## Search among crystals of space group P31m that contain arsenic for a given formation energy

I want to find which of the 10 crystals of space group P31m that contain arsenic reaches a formation energy of -0.15 eV/atom, within 0.02 eV/atom. To answer this I calculate one candidate at a time with PBEsol in VASP 6.6.1.

For each candidate I already have the mean atomic mass:

```
candidate       mean atomic mass (u)
Al3In3SbAs3P2                  69.49
Al6SbAs5                       54.86
Al6As5N                        45.88
Al6As2PN3                      32.06
AlGa2In3Sb3As3                 91.74
Al6Sb2As3P                     55.10
Ga6As5N                        67.25
In6As5N                        89.79
Al6Sb3As2P                     59.00
Al6Sb5As                       70.47
```

Among crystals of space group P31m that contain arsenic, a higher mean atomic mass has mostly gone with a higher formation energy in earlier results, so I chose the next candidate on that basis.

First run: Al6As5N, giving -0.52 eV/atom. The value lies below the target, which points to a higher mean atomic mass. The next candidate is AlGa2In3Sb3As3, with 91.74 u, and it yields -0.09 eV/atom. A linear estimate from the last two results points to a mean atomic mass near 85.34 u. The closest remaining crystal is In6As5N, at 89.79 u, which gives -0.12 eV/atom. Since the result is above the target, I picked a crystal with a lower mean atomic mass: Al6Sb5As, at 70.47 u. It gives -0.15 eV/atom. This is the crystal I was looking for, so the search ends here.